### Finding the pressure that sets the maximum atomic spin moment of MnFeNi6 (P4/mmm)

Question: at which pressure does the maximum atomic spin moment of MnFeNi6 (P4/mmm) reach 3.043 μB, within 0.007 μB? We answer this with PBEsol calculations in Quantum ESPRESSO 7.5. The list of possible settings is fixed: 0, 2.5, 5 and 10 GPa. Runs at other settings are not possible.

Starting point: 10 GPa. This gives 2.973 μB. The opening run used one end of the settings. Its value is below what we want. Only the settings on one side can help now. With 2.5 GPa, the result is 3.075 μB. From a linear estimate, the target lies at about 4.9 GPa. We pick 5 GPa, the nearest available setting, and get 3.041 μB. The result falls within the tolerance. The search is done, with three runs in total.